## Choosing the strain along a shortest lattice vector under uniaxial stress that gives GeSb2Te3Se (single layer) a wanted band gap

We look for the strain along a shortest lattice vector under uniaxial stress at which GeSb2Te3Se (single layer) has a band gap of 0.436 eV. A deviation of up to 0.009 eV is accepted. The calculations use PBEsol in GPAW. All structures had already been relaxed with PBE. This is a different method from the one used for the values. The available settings are limited to -1, 0, +1 and +2 %.

A first calculation at 0 % yields 0.581 eV.

This is too high. With one run, the right direction is unknown. The second run uses −1 %. Its result is 0.605 eV.

The last step went the wrong way. The next run is at +2 %, on the other side. It gives 0.432 eV.

This is within the tolerance of the target. The search stops here.

If we interpolate between the runs, exactly 0.436 eV corresponds to about +1.95 %.